For GaInS2 (single layer), the aim is a minimum direct gap of 2.21 eV within 0.03 eV. The biaxial strain in its plane is varied, and each setting is calculated with PBE in GPAW. Only the settings -2, -1, 0, +1 and +2 % were available for the runs.

The initial setting is 0 %, and it gives 1.90 eV. The value is below the target. Since one run alone does not indicate the direction, we try +2 %, which gives 1.54 eV.

From a straight line through the latest two values, the target falls at roughly −1.7 %. Running the nearest setting, −2 %, gives 2.27 eV. The target lies between the results at −2 % and 0 %, so the next run is at −1 %, between them. It gives 2.10 eV. The target of 2.21 eV lies between the results for −2 % and −1 %. These are neighbouring settings, and neither is within the tolerance, so the search stops without a match. Of the two, −2 % is closer, at 2.27 eV. Drawing a straight line between the results, the target would be reached at about −1.6 %.